At which biaxial strain in the (110) plane does HfN (rock salt) have a density of 14.279 g/cm³, to within 0.030 g/cm³? Calculations with PET-OMAD-S in UPET 0.3.1 are used to answer this. The available settings are -3.6, -2.4, -1.2 and 0 %, and runs at settings in between are not possible.

The first run, at 0 %, gives 14.058 g/cm³.
At present the value is too low. Physics tells us that stretching a crystal usually lowers its density, so −2.4 % comes next. Its result is 14.509 g/cm³.
The linear estimate through the last two points is about −1.2 %. At −1.2 %, the nearest setting available, the result is 14.282 g/cm³.
The search is complete after three runs, since the value meets the tolerance.